This section seeks the pressure for which Li2WSnO6 (P4/m) attains a lattice parameter c of 3.863 Å, allowing a deviation of 0.003 Å. The lattice parameter c is calculated with PET-OMAD-S using UPET 0.3.1. Runs were possible at 0, 2.5, 5 and 10 GPa only, and the discussion below is confined to these settings.

Beginning at 0 GPa, the first run returns 3.891 Å.

At 5 GPa, the calculation gives 3.863 Å. This setting was selected because the preceding value was too high and because pressure usually shortens the lattice parameters. With this result, the target of 3.863 Å is met within the tolerance, and the search concludes after two runs.